We want the biaxial strain in the (110) plane at which the band gap of Rb2Se (antifluorite) reaches 3.19 eV, within 0.01 eV. G0W0@PBE calculations in VASP answer this. PBE provides the relaxed structures. The calculations here start from them. We can run the calculation only at 0, +0.8, +1.6 and +2.4 %.

Run one uses +2.4 % and yields 3.15 eV.

With the first run placed at the extreme end of the range and its result too low, the search could only move in one direction. +1.6 % was therefore tried next, giving 3.19 eV. This is close enough. We end the search here.